The aim is to find the strain along [110] under uniaxial stress at which the volume per atom of Y2Hf2O7 (Fd-3m) comes to 13.22 Å³, within 0.01 Å³. Calculations with PBE in VASP are used for this. Only the settings -1, -0.5, 0, +0.5 and +1 % are available for runs.

The initial run at 0 % gives a value of 13.16 Å³. As stretching a crystal usually gives it more volume, and the present result is too low, the setting +0.5 % lies on the appropriate side. Its run gives 13.19 Å³. A linear estimate through the two latest runs gives about +1.00 %. The run at the nearest setting, +1 %, yields 13.22 Å³. The target is 13.22 Å³, and this result falls within the tolerance. The search ends after three runs.